At which biaxial strain in the (0001) plane does BaTiO3 (R3m) have a density of 5.578 g/cm³? Tolerance 0.020 g/cm³. Runs use PET-MAD-S 1.6+D3(BJ) in UPET 0.3.1. Settings are limited to 0, +1.5, +3 and +4.5 %. Other values cannot be run.

Started at 0 %. Result: 6.027 g/cm³. The result is too high. From physics, stretching a crystal usually lowers its density. So the search goes to +3 %. It gives 5.721 g/cm³.

By a straight line through the last two points, the target lies at about +4.4 %. The run at +4.5 %, the closest setting available, gives 5.573 g/cm³. Close enough to 5.578 g/cm³. Search done after three runs.